Calculations with LDA in VASP were used to find the biaxial strain in the (0001) plane at which the strain normal to the plane of Cu2SeS (P3m1) came to -0.77 %, to within 0.08 %. Runs were available for -1.5, -0.75, +0.75 and +1.5 %, and only for these.

A first run was made at +0.75 %. It gave -0.39 %.

+1.5 % was run next and gave -0.76 %. It lay on the side indicated by physics, since a crystal that is stretched in a plane usually gets thinner across it and the value so far had been too high.

With this the target of -0.77 % was met within the tolerance, and the search stopped.